This section finds the pressure at which AlFeBi2O6 (P4/mmm) has a density of 9.16 g/cm³, within 0.03 g/cm³. The runs use PBE in VASP. The calculations cover only the settings 0, 3, 6 and 12 GPa.

The first run, at 0 GPa, gives 8.88 g/cm³. So far the value is too low. It is known that pressure raises the density. The search therefore moves to 3 GPa, which gives 9.02 g/cm³. A straight line through the last two runs reaches the target at about 6.0 GPa. The nearest setting available is 6 GPa. It gives 9.15 g/cm³. With this, the target is reached. Three runs were needed in total.